The question was at which biaxial strain in the (010) plane the minimum direct gap of Ga3As2P (Cc) would come to 1.04 eV, with a tolerance of 0.03 eV. Calculations with GLLB-SC in GPAW were used to answer it. Before these calculations, the structures were relaxed with r2SCAN. The available settings were 0, +0.75, +1.5 and +2.25 %, and no runs were made at other values.

Starting at 0 %, the calculation returned 1.61 eV. The opening run sat at one end of the range of settings, and its result was too high. That left settings on one side only, and the run at +0.75 % that followed gave 1.45 eV. Drawing a straight line through the last two results gave about +2.67 % for the target. The run at +2.25 %, the nearest possible setting, gave 1.06 eV. The value fell within the tolerance around the target of 1.04 eV, which ended the search.

Each run described above appears in the table that follows, in the order in which it was carried out.

| strain (%) | minimum direct gap (eV) |
|---|---|
| 0 | 1.61 |
| 0.75 | 1.45 |
| 2.25 | 1.06 |